I looked for the strain along [1-100] under uniaxial stress that gives GaS (R-3m) a minimum direct gap of 1.517 eV, allowing 0.010 eV either way. The calculations use PBE+D3(BJ) in GPAW 26.7.0. The available runs cover -3, -2, -1 and 0 % and nothing in between.

At 0 % the result is 1.433 eV. My first run used a setting at one end of the available range, and the value came out too low. That left only the settings on one side. I ran -2 % next, and it gave 1.598 eV. Drawing a straight line through the last two results puts the target at about -1.0 %. At -1 %, the nearest setting I can use, the result is 1.520 eV. This lies close enough to the target of 1.517 eV, and I stopped after three runs.